### Selecting among crystals of space group Pmm2 by effective electron mass

Which of 10 crystals of space group Pmm2 has an effective electron mass of 0.68 mₑ, within 0.02 mₑ? The effective electron mass is calculated with PBE in VASP 6.6.1, one candidate at a time.

Previous calculations supply the band gap for all candidates. They are collected in the following table.

\begin{tabular}{lr}
\hline
candidate & band gap (eV) \\
\hline
ZrSn2Pb3O9 & 1.516 \\
Be2Cd2TeSe3 & 0.828 \\
ZnCd3Te2SeS & 0.454 \\
AlIn3P4 & 0.960 \\
Ba2SrTi3O9 & 1.802 \\
ZrWO5 & 1.253 \\
CdPbTeSe & 0.492 \\
Ba2Ti2SO5 & 1.288 \\
Al8AsP7 & 1.467 \\
MgHgTeSe & 0.375 \\
\hline
\end{tabular}

Earlier results for crystals of space group Pmm2 show that those with a larger band gap mostly have a larger effective electron mass. This guides the choice of the next candidate.

The calculation for CdPbTeSe, the first candidate, gives 0.28 mₑ.

The result is too low. With a larger band gap of 1.253 eV, ZrWO5 is next and gives 0.67 mₑ.

This is the crystal sought. It was found after two runs.